Tuning the effective electron mass of Sb2S3 (Pnma) through the share of Sb replaced by As

Using PBE+D3(BJ) in VASP, we seek the share of Sb replaced by As for which the effective electron mass of Sb2S3 (Pnma) comes to 0.440 mₑ, allowing a tolerance of 0.008 mₑ. Because the runs could be performed only at 0, 12.5, 50, 87.5 and 100 %, the search for the wanted value is restricted to these settings.

We begin at 50 %, which yields 0.403 mₑ. The result lies below the target, and with only one run the direction is unknown, so a second run follows at 100 %, giving 0.362 mₑ. A linear estimate from the last two runs points to about 5 %, so we run at 0 %, the closest available setting, and obtain 0.524 mₑ. Since the target falls between the values at 0 % and 50 %, we try 12.5 %, which lies in between, and obtain 0.438 mₑ. That is close enough to the target of 0.440 mₑ, and the search is complete after four runs.